At which strain along [0001] under uniaxial stress does the minimum direct gap of AlIn2P3 (P3m1) come to 2.023 eV, within 0.010 eV? Calculations with GLLB-SC, run in GPAW, are used to find out. The geometries come from an earlier relaxation with PBE. Calculations are available only at -1.6, -0.8, 0, +0.8 and +1.6 %.

The first run, at 0 %, gives 2.100 eV. As the result is too high and the direction is not yet known, a further run is made at +1.6 %. This gives 1.936 eV.

A straight line through the last two runs reaches the target at about +0.75 %. The nearest available setting is +0.8 %, which gives 2.022 eV. This meets the target within the tolerance, so the search is complete after three runs.